**The volume per atom of BaPb3 (R-3m) as a function of the biaxial strain in the (0001) plane**

At what biaxial strain in the (0001) plane does the volume per atom of BaPb3 (R-3m) come to 34.675 Å³, within a tolerance of 0.070 Å³? This is settled by calculations at the PET-OMat-S level in UPET. Calculations are, however, available only at -1.6, -0.8, 0, +0.8 and +1.6 %, so the answer must be drawn from these settings alone.

At 0 %, the calculation yields 34.838 Å³. Because stretching a crystal usually gives it more volume, a value that is too high indicates which side of the range to explore. The next run, at -0.8 %, yields 34.498 Å³. The search ends without success. Settings -0.8 % and 0 % are adjacent and bracket the target of 34.675 Å³, yet both results fall outside the tolerance. Of these, 0 % comes closest, giving 34.838 Å³, and a straight line between the two results would meet the target at roughly -0.38 %.